For ReWO6 (P4/mmm), the pressure was sought at which the lattice parameter c equals 7.526 Å, within 0.005 Å. The answer was obtained from PET-MAD-S 1.6 calculations in UPET. The answer has to be looked for among 0, 2.5, 5, 7.5 and 10 GPa, since runs are possible at these settings only.

The search was started at 10 GPa, where 7.453 Å was obtained. The run so far gave a value that is too low, and pressure usually shortens the lattice parameters. This points towards 5 GPa, which was run next and gave 7.501 Å. By a linear estimate through the last two runs, about 2.4 GPa would be needed. At 2.5 GPa, the nearest setting available, 7.526 Å was obtained. This lies within the tolerance, and the search was stopped after three runs.